Calculations with PBEsol, performed in VASP 6.6.1, are used to locate the biaxial strain in the (001) plane at which Al2GaInS5O (P1) has a band gap of 1.311 eV, within 0.030 eV. Within this study, a crystal can be computed at -3, -1.5, 0, +1.5 and +3 % only.

An initial run is made at -1.5 %, and it gives 1.477 eV. The value exceeds the target. Since one point alone gives no direction, a further run follows at -3 %, yielding 1.517 eV. A linear estimate from the two most recent results points to roughly +4.7 %. The closest setting that can be used is +3 %, and it yields 0.828 eV. Since the target falls between the values found at -1.5 % and +3 %, a setting in between, +1.5 %, is tried next. The result is 1.060 eV. A straight line through the previous two results meets the target at approximately -0.1 %. Running at the nearest available setting, 0 %, gives 1.300 eV. That is close enough to the target of 1.311 eV, so the search stops after five runs.